The question addressed is at which biaxial strain in the (0001) plane the minimum direct gap of WMoS4 (P-6m2) reaches 1.225 eV, within 0.020 eV. This is answered by PBE+D3(BJ) calculations in VASP 6.6.1. Calculations can be carried out only at the following settings: 0, +1.5, +3 and +4.5 %.

A first run was made at 0 %, giving 1.545 eV. As the value from the first run, made at the edge of the available settings, was too high, only settings on one side are left to be considered. The run with +3 % gives 1.232 eV. The tolerance is met, so the search is ended here.